The minimum direct gap of crystals that contain germanium: a search for a target value

Here we search among crystals. There are 12 crystals that contain germanium to choose from. We want a minimum direct gap of 1.043 eV (within 0.100 eV). Each calculation uses GPAW with GLLB-SC and covers one candidate. Keep in mind where the structures come from. They were relaxed earlier with PBE+D3(BJ).

The mean atomic mass needs no new calculation. Here are the known values for all candidates.

| candidate | structure | mean atomic mass (u) |
|---|---|---|
| SiGeAs2Cl2 | C2 | 53.58 |
| GePbAsP | R3m | 96.43 |
| Si4GeC7 | P-6 | 22.42 |
| HfTi2GeO8 | Pmm2 | 39.57 |
| GeSe2 | Ibam | 76.86 |
| ZrGeTe4 | Cmc2_1 | 112.38 |
| GeC | R-3m | 42.32 |
| ZnGeBr6 | R3 | 77.18 |
| HfTiGe2O8 | Pmm2 | 41.63 |
| GeSn3Se4S4 | P3m1 | 72.74 |
| GeS2 | P4_2/nmc | 45.58 |
| ZrHfGe2O8 | Pmm2 | 45.25 |

Here a rule from crystals that contain germanium helps. As the mean atomic mass goes up, the minimum direct gap mostly goes down in these crystals. We choose accordingly.

1. Candidate one is GeC, with a result of 2.211 eV.
2. Above the target, so the next candidate should have a higher mean atomic mass. GeSn3Se4S4, at 72.74 u, gives 1.108 eV.

So this is the crystal that matches the target of 1.043 eV. The search ends.